The task is to identify which of 15 crystals that contain aluminium has a minimum direct gap of 4.820 eV, within 0.200 eV. The minimum direct gap is calculated with HSE06+D3(BJ) in VASP, one candidate at a time. All structures were first relaxed using PBEsol, and the present calculations were performed on these relaxed structures.

Known values of the mean atomic mass are listed for each candidate in the table below.

```
candidate      structure  mean atomic mass (u)
AlBAsN               R3m                    32
AlBSbAs              R3m                    59
AlB2N3              P3m1                    15
AlIn4As3N2            C2                    74
AlSb            wurtzite                    74
AlSb                Pa-3                    74
AlInO3               R3c                    38
Al3BAs4              R3m                    49
Al2Ga2InAs5        I-4m2                    68
AlAs         zinc blende                    51
AlGaCu2O4          P-3m1                    36
AlIn2SbAs2          P3m1                    88
AlP          zinc blende                    29
Al2Ga3InAs6         P3m1                    69
GaAl3As4           P-43m                    56
```

Since earlier results for crystals that contain aluminium show a smaller minimum direct gap mostly where the mean atomic mass is higher, the candidates are chosen with this in view.

The search begins with AlGaCu2O4, which gives 3.924 eV. As the result falls short of the target, the next candidate should have a lower mean atomic mass. AlP, at 29 u, is chosen and yields 4.216 eV. A straight line through the last two results puts the target at a mean atomic mass of about 15 u. Of the remaining candidates, AlB2N3 comes closest, at 15 u, and gives 5.581 eV. The screening stops here without a result. Taken together, the computed values and the selection rule indicate a mean atomic mass between 15 u and 29 u for the wanted crystal, and none of the candidates still untried lies in that range. The value closest to the target of 4.820 eV was 4.216 eV, obtained for AlP.